For GaN (wurtzite), we look for the share of Ga replaced by Al that brings the density to 5.9 g/cm³, to within 0.1 g/cm³, using PBEsol calculations in GPAW 26.7.0. Runs can be done only at 0, 16.7, 50, 83.3 and 100 %, and at no other settings.

We start at 50 %, which gives 4.6 g/cm³.

The value is too low so far. One run is not enough to tell which direction helps, so we try 0 % next, which gives 5.9 g/cm³.

That falls within tolerance, which finishes the search in two runs.